# Exercise: searching crystals that contain strontium for a wanted mean nearest-neighbour distance

Which crystal has a mean nearest-neighbour distance of 2.178 Å, within 0.040 Å? There are 12 crystals that contain strontium to choose from. We calculate the mean nearest-neighbour distance for one at a time, with PBEsol in GPAW.

The mean atomic mass of each candidate is already known. It is listed below.

```
candidate,mean atomic mass (u)
SrLi2Ta2Te7 (I4/mmm),113
BaSrZrHfO6 (Cm),59
Sr2RuO4 (I4/mmm),49
Ba3SrTa2O9 (P-3m1),67
SrGa2 (P6/mmm),76
SrLa (WC type),113
Sr2InCdHg4 (R-3m),151
Sr2NbSbO6 (Amm2),49
Sr4SeS3 (Pm-3m),66
Sr2TiN2Cl2 (I4/mmm),46
Sr2SbF (P4/mmm),79
Sr2HfTiO6 (I4/m),50
```

Among crystals that contain strontium, a higher mean atomic mass mostly goes with a larger mean nearest-neighbour distance. This is known from earlier results, and it guides our choice.

For SrGa2, the first candidate, we get 2.807 Å.

The value is above the target. The next candidate should have a lower mean atomic mass. We take Sr2RuO4, whose mean atomic mass is 49 u. The result is 2.101 Å.

Fit a straight line to the last two results. The target then lies at a mean atomic mass of roughly 52 u. So we take Sr2HfTiO6, whose mean atomic mass is 50 u. It gives 2.099 Å.

For Sr2HfTiO6 the value moved the wrong way. The rule of thumb fails here. The mean atomic mass alone does not decide the result. We continue. We are too low. A crystal with a higher mean atomic mass should help. BaSrZrHfO6 has 59 u and gives 2.188 Å.

The search ends here, since this crystal is the one we looked for.